The question is which biaxial strain in the (001) plane gives SiGeO4 (Cmmm) a band gap of 4.289 eV, within a tolerance of 0.020 eV. Each step is a calculation with mBJ, carried out in VASP 6.6.1. The geometry of each crystal came from an earlier relaxation with PBE, a method other than the one used for the values here. Runs are available at -1.5, -0.75, 0, +0.75 and +1.5 % and at no other settings.

The search begins at +1.5 %, where the result is 4.133 eV.

Since the opening run was already at an extreme setting and fell short, the search could only move in one direction from there. It turned next to 0 %, which yields 4.282 eV. The result sits close enough to the target to count as a hit, and the search finishes after two runs.